# Target electronic permittivity of AgBr (zinc blende): determination of the share of Br replaced by Cl

Calculations with r2SCAN in the unnamed plane-wave code determine the share of Br replaced by Cl at which the electronic permittivity of AgBr (zinc blende) comes to 3.986, within 0.020. Calculations are available only at 0, 25, 50, 75 and 100 %.

First run: 25 %, with 3.874.

Too low. One run gives no direction, so a second is made at 0 %: 3.985.

The result is within the tolerance, so the search stops here, after two runs.